I wanted one of 12 crystals that contain aluminium with a minimum direct gap of 2.02 eV, within 0.10 eV. The candidates were calculated one by one with PBE in SIESTA. Structural relaxation was done separately, with LDA, before any of these values were calculated. These are the candidates, along with their mean atomic mass, which is already known:

```
candidate	mean atomic mass (u)
Sc2AlIn3N6 (C2/m)	45.4
GaAlSb2 (Cm)	85.1
AlIn4As2P3 (R3m)	72.9
TaAlO4 (P-4m2)	45.3
ScAl2InN4 (P3m1)	33.7
LaAlO3 (cubic perovskite)	42.8
ScAl2GaN4 (P3m1)	28.1
ScAlInN3 (C2/m)	38.1
Al4Sb2AsP (Ama2)	57.2
ScAl2BN4 (P3m1)	20.7
TaMnAlCo (F-43m)	80.5
ScAlN2 (P-6m2)	25.0
```

What helps here is that, in earlier results for crystals that contain aluminium, a higher mean atomic mass has mostly come with a smaller minimum direct gap. So the mean atomic mass can guide which one to check.

1. I started with Al4Sb2AsP, which gives 0.96 eV.
2. The value falls short, so the search moves to a lower mean atomic mass. ScAl2InN4, with 33.7 u, comes out at 1.77 eV.
3. Going by a straight line through the last two results, the target sits at roughly 26.4 u in mean atomic mass. Next is ScAlN2 (25.0 u), the closest match left, at 1.99 eV.

This crystal fits 2.02 eV, which means the search is over after three runs.